The task is to pick out, among 13 crystals that contain zinc, one with a density of 4.38 g/cm³, within 0.10 g/cm³. Each candidate is calculated in turn with PBE in GPAW. Each candidate comes with a known mean atomic mass, collected in the table below.

```
candidate             mean atomic mass (u)
ZnCdHg2S4 (P-42m)                       88
ZnCuSi (P-62m)                          52
ZnSO4 (Pnma)                            27
ZnBeTeSe (P3m1)                         70
MgTi2ZnO6 (R3)                          28
ZnSnAs2 (I-42d)                         83
ZnBeSe2 (R3m)                           58
Zn2Pb2Se3S (Pm)                        102
Li2ZnAl (Heusler)                       27
Zn3Hg3Te2Se3S (P31m)                   110
ZnSn2Te3 (P-3m1)                       114
Cu2ZnSnS4 (I-4)                         55
MgZnSe2 (P-4m2)                         62
```

The choice is guided by a trend seen in earlier results for crystals that contain zinc: those with a higher mean atomic mass mostly have a higher density as well.

To start with, ZnSnAs2 is calculated and gives 5.29 g/cm³. The value lies above the target. A lower mean atomic mass is needed, and ZnBeSe2, with 58 u, gives 4.72 g/cm³. Following a straight line through the last two points leads to a mean atomic mass of about 43 u. The best match left is ZnCuSi, with 52 u, and the calculation returns 5.95 g/cm³. ZnCuSi breaks the rule of thumb by moving away from the target, so more than the mean atomic mass must be at work. The search continues nonetheless. Since the value is above the target, the search moves to a crystal with a lower mean atomic mass, namely ZnSO4 (27 u), which gives 3.72 g/cm³. A linear estimate places the target at a mean atomic mass of around 34 u, so the next candidate is MgTi2ZnO6, whose mean atomic mass is 28 u. It gives 4.41 g/cm³. This is within the tolerance of the target value, so this crystal is the answer.